Among 12 crystals that contain oxygen, we looked for an elastic constant C11 of 369.49 GPa to within 10.00 GPa, calculating one candidate at a time with LDA in the unnamed plane-wave code. Each candidate's volume per atom had been calculated earlier. These values are given below.

```
candidate           volume per atom (Å³)
SrCaSn2O6 (P4/mmm)                 12.79
CsRb2TaO8 (I-42m)                  16.14
LaYAl2O6 (P4/mmm)                  10.05
MgTiO3 (R-3)                        9.87
YSc2AlO6 (R3)                      11.07
GeO2 (P4_12_12)                    13.79
LiBiSO (P4/nmm)                    15.57
ScGaO3 (R-3)                       10.29
SiO2 (P4_12_12)                    13.99
CO2 (P4_12_12)                      7.27
BaLaZr2O6 (Fm-3m)                  14.00
KNaTaNbO6 (R3)                     12.09
```

Earlier results had shown that, for crystals that contain oxygen, the volume per atom and elastic constant C11 mostly move in opposite directions, a larger volume per atom going with a lower elastic constant C11. This informed the choice. The first candidate was CsRb2TaO8, and its elastic constant C11 came out as 90.32 GPa. Since the result was too low, we chose YSc2AlO6, with a smaller volume per atom (11.07 Å³). Its result was 338.61 GPa. The last two results, on a straight line, pointed to a volume per atom of about 10.44 Å³. Among those left, ScGaO3 (10.29 Å³) was nearest. Its result was 364.32 GPa. This was the crystal we were looking for, so the search ended after three runs.